This section reports on a search among 11 crystals that contain hafnium for one with a band gap of 4.18 eV, with a tolerance of 0.20 eV. Each candidate is calculated in turn with SCAN in VASP. The structures used here were relaxed beforehand with r2SCAN.

The table below gives the known mean atomic mass for every candidate.

| candidate | structure | mean atomic mass (u) |
|---|---|---|
| KHf2TiO6 | Amm2 | 53.99 |
| ZrHf2SiO8 | P2 | 50.36 |
| HfGeO4 | P-4m2 | 52.52 |
| KHf2InO6 | P4/mmm | 60.69 |
| Zr4HfN5 | Immm | 61.34 |
| Mg4HfSnO8 | P2/m | 37.32 |
| Ba4Hf2TiSnO12 | I4/mmm | 63.24 |
| HfTaN2 | C2 | 96.86 |
| HfRuWC | P-6m2 | 118.85 |
| Hf2InC | P6_3/mmc | 120.95 |
| HfTaCN | R3m | 96.36 |

Earlier results for crystals that contain hafnium show that those with a higher mean atomic mass mostly have a smaller band gap, and this guides the choice of candidates.

1. The search started from HfTaCN, for which the calculated band gap is 0.00 eV.
2. The last result is too low, so a crystal with a lower mean atomic mass was taken next: Mg4HfSnO8, with a mean atomic mass of 37.32 u. It gave 4.24 eV.

The result matches the target of 4.18 eV, so this is the crystal that was looked for.